Selecting from crystals that contain iron by maximum atomic spin moment

We seek, among 11 crystals that contain iron, one with a maximum atomic spin moment of 0.7 μB (tolerance 0.1 μB). Candidates are calculated one by one with LDA in Elk 10.4.9. The crystal structures had previously been relaxed with PBEsol.

We begin with the density of states near the Fermi level of each candidate, known from earlier calculations.

```
candidate,DOS within 0.2 eV of the Fermi level (states/eV per atom)
VFe (CsCl type),1.479
GaFeCo2 (Heusler),0.377
Fe3Pd (Cu3Au type),1.229
FeNi (CsCl type),2.112
GaFe2Au (Heusler),1.006
InFe3C (Pm-3m),1.538
AlFe (CsCl type),1.093
FeSe (NiAs type),1.144
FeO (rock salt),0.754
FePd (CsCl type),1.541
Fe3Ni (Cu3Au type),2.052
```

In earlier results for crystals that contain iron, the density of states near the Fermi level and maximum atomic spin moment mostly move in opposite directions, a higher density of states near the Fermi level going with a smaller maximum atomic spin moment. This shapes the choice.

First, FeO: 3.5 μB. Since the value exceeds the target, we choose a higher density of states near the Fermi level: Fe3Ni (2.052 states/eV per atom), which gives 0.0 μB. The value is too low. Moving to a lower density of states near the Fermi level, InFe3C (1.538 states/eV per atom) gives 0.0 μB. Since the value falls short of the target, we choose a lower density of states near the Fermi level: Fe3Pd (1.229 states/eV per atom), which gives 2.6 μB. A straight line through the last two results puts the target at a density of states near the Fermi level of about 1.455 states/eV per atom. Of those left, VFe is nearest (1.479 states/eV per atom) and gives 0.7 μB. This is the crystal we were looking for, so the search ends here.